### The minimum direct gap of crystals that contain calcium compared with a target value

We look for a crystal with a minimum direct gap of 7.66 eV, allowing 0.30 eV, among 11 crystals that contain calcium. One candidate at a time is calculated with LDA in SIESTA 5.4.2. All structures were first relaxed with PBEsol. Only then were the listed properties calculated, with a different method.

The following table gives the known mean atomic mass of every candidate.

```
candidate      structure  mean atomic mass (u)
Na3Ca2Cl7         I4/mmm                 33.11
Ba2CaZr3O9          Cmmm                 48.83
CaF2                Pnma                 26.02
CaLiAlF6           P-31c                 20.89
K3Ca2Cl7          I4/mmm                 37.13
CaTiMoO6            P312                 31.10
Ca2Ti2S3O3          Fmm2                 32.01
SrCaTaAlO6         F-43m                 43.16
Ca2MgP2H4O10         P-1                 17.39
SrCaPb2O6          I-42m                 63.81
Ca2MgBi2H4O10        P-1                 36.13
```

Within crystals that contain calcium, the minimum direct gap has mostly been smaller where the mean atomic mass is higher, according to earlier results. This rule, limited to crystals that contain calcium, steers the choice of candidates. First calculated is Ba2CaZr3O9, and the result is 3.34 eV. The value is too low. A lower mean atomic mass should help, so CaF2 (26.02 u) is next. Its result is 7.54 eV. That is within the tolerance of the target, and this crystal is the one we wanted.